At which biaxial strain in the (100) plane does the band gap of ZrHfO4 (Pc) reach 5.83 eV, within 0.01 eV? Calculations with HSE06@PBE in GPAW answer this. The crystal structures had been relaxed with LDA before these calculations. The available settings are limited to -2, -1, 0, +1 and +2 %.

The search starts at 0 %, with a result of 5.77 eV. This is too low, and one run does not show which way to go. A second run at -2 % gives 5.90 eV. By a straight line through the last two runs, the target lies near -0.9 %. At -1 %, the nearest available setting, the result is 5.83 eV. That is close enough to the target, so the search stops here.